The elastic constant C13 of ZnO (wurtzite) depends on the biaxial strain in the (0001) plane, and the task is to find the setting at which it equals 118.3 GPa within 0.5 GPa. All calculations use PBEsol in Quantum ESPRESSO 7.5. Only the settings -1.5, -1, -0.5 and 0 % are available for the runs.

The initial run is made at 0 % and gives 111.9 GPa.

With the first run at an extreme setting and its value too low, all remaining choices lay on one side. Of these, -1 % was taken next. Its result was 118.1 GPa. This result lies close enough to the target, so no further runs are needed.